This section looks for the pressure at which ZnS (wurtzite) has a shortest interatomic distance of 2.365 Å. A deviation of 0.004 Å is allowed. The calculations use PBE in the unnamed code. Runs are possible only at the following settings: -2, -1, 0, 1.8, 4.2, 9, 18, 30, 45 and 60 GPa.

The search begins at −2 GPa. Here the result is 2.381 Å.

So far the result is too high. Since pressure usually brings the atoms closer together, the next setting should be −1 GPa. The run with −1 GPa gives 2.368 Å.

The result matches 2.365 Å within the tolerance. So the search stops after two runs.